Sought: the biaxial strain in the (0001) plane that gives ZrNbN2 (P-6m2) a maximum zone-centre phonon frequency without LO shift of 616.48 cm⁻¹ ± 2.00 cm⁻¹. Method: PBE. Program: the unnamed code. Calculations are available only at -3, -1.5, 0, +1.5 and +3 %.

Starting at 0 %, the value obtained is 626.27 cm⁻¹. The value exceeds the target. One run does not show which way to go, so the next is at +1.5 %, giving 616.17 cm⁻¹. This satisfies the tolerance for the target value 616.48 cm⁻¹, and the search ends after two runs.